ZrVMoSi6 (P2): reaching a target volume per atom by varying the biaxial strain in the (001) plane

Using VASP with PBEsol, we search for the biaxial strain in the (001) plane at which the volume per atom of ZrVMoSi6 (P2) equals 13.81 Å³ to within 0.03 Å³. Keep in mind that runs are possible at -0.8, 0, +0.8 and +1.6 % and at no other settings.

The first run, at 0 %, gives 13.98 Å³. We know that stretching a crystal usually gives it more volume. With the current value too high, this points to −0.8 % as the next setting, and the run there gives 13.81 Å³. Since this falls within the tolerance, the search ends after two runs.